**Screening films that contain sulfur for a target electron affinity**

We look among 14 films that contain sulfur for one with an electron affinity of 3.779 eV, within 0.040 eV. The electron affinity is calculated for one candidate at a time, with PBEsol in VASP 6.6.1. Earlier calculations provide the following values of band gap.

```
candidate,crystal structure,film,band gap (eV)
Cu2S(001),P4_32_12,10.4 Å,1.047
ZnCd4Se2S3(100),Imm2,4.1 Å,2.151
ZnSiCS(11-20),R3m,8.2 Å,0.754
MgCdTeS(11-20),P3m1,8.6 Å,1.887
Zn2TeS(11-20),P3m1,8.1 Å,1.993
ReMoTe2S2(110),Imm2,10.0 Å,0.167
ScAgS2(11-20),R3m,3.7 Å,1.933
In2TeS(110),Pmn2_1,7.8 Å,0.755
Mg3Se2S(010),Cmc2_1,10.8 Å,2.719
ZnHgSeS(11-20),R3m,4.0 Å,1.820
CdHgS2(10-10),P6_3mc,3.6 Å,1.207
Ga4Se5S(010),–,"12 Å, S at the surface",1.276
BaZrS3(001),Pnma,6.9 Å,1.612
Pb4Te3S(100),C2/m,21.8 Å,0.671
```

Earlier results for films that contain sulfur show that a larger band gap mostly goes with a smaller electron affinity. This guides the choice.

The first candidate is ReMoTe2S2(110). Its electron affinity comes out at 4.544 eV. Too high, so a crystal with a larger band gap is tried: BaZrS3(001), at 1.612 eV, which gives 4.389 eV. This is too high, so a crystal with a larger band gap is next: Mg3Se2S(010), with 2.719 eV. It gives 3.536 eV. Linear estimate: a band gap of about 2.404 eV. Nearest remaining candidate: ZnCd4Se2S3(100), at 2.151 eV. Result: 3.782 eV. It meets the target within the tolerance. The search ends after four runs.